# Pressure and the lattice parameter c of VPbSO2 (P4/mmm)

This section determines the pressure at which VPbSO2 (P4/mmm) has a lattice parameter c of 4.8542 Å, within 0.0100 Å, using PBE in VASP 6.6.1. Runs are restricted to 0, 3, 6 and 9 GPa, and no intermediate settings can be computed.

Starting at 6 GPa, the calculation yields 4.7869 Å.

Because pressure usually shortens the lattice parameters, a value that is too low calls for a move toward 0 GPa. The run there gives 4.9223 Å.

A straight line through the last two runs reaches the target at about 3.0 GPa. The nearest available setting is 3 GPa, which gives 4.8499 Å.

With this, the search is complete after three runs.

Below, the runs appear in the sequence in which they were carried out.

```
pressure (GPa)   c (Å)
6               4.7869
0               4.9223
3               4.8499
```